Which of the crystals of space group R-3m has the maximum zone-centre phonon frequency without LO shift we want?

In this exercise I search 9 crystals of space group R-3m for a maximum zone-centre phonon frequency without LO shift of 651.84 cm⁻¹, within 20.00 cm⁻¹, calculating one candidate at a time with PET-OMat-S in UPET 0.3.1. From earlier calculations I already know the bulk modulus of every candidate:

```
candidate   bulk modulus (GPa)
TiNbAl2Ru4               213.2
Pb2SeS                    48.1
K4CdP2                    16.0
Be2GaCo4Ge               199.3
Co4Rh                    176.0
In2FeCu4Mo               125.4
Ru3Sn2                   151.6
Ta4CrC5                  278.2
ScAuO2                   127.0
```

Earlier results for crystals of space group R-3m show that those with a higher bulk modulus mostly have a higher maximum zone-centre phonon frequency without LO shift. I use this to choose the next candidate.

I begin the search with Co4Rh and obtain 259.97 cm⁻¹.

Too low. The next candidate should have a higher bulk modulus, so I pick Ta4CrC5 (278.2 GPa), which gives 647.62 cm⁻¹.

This is the crystal I was looking for, so the search ends after two runs.